Adjusting share of Si replaced by Ge to reach a chosen bulk modulus in Si (diamond)

For Si (diamond), I searched for the share of Si replaced by Ge that brings the bulk modulus to 74.9 GPa ± 1.0 GPa. All runs used PBE in Quantum ESPRESSO. The available settings are limited to 0, 25, 50, 75 and 100 %, and I have no runs at any other value.

At 100 %, the first result was 59.5 GPa.

Because the first result was too low at the extreme setting, only one side of the range is left to search. I took 50 % next and obtained 74.3 GPa.

The result lies within the tolerance of the target, so no further runs are needed.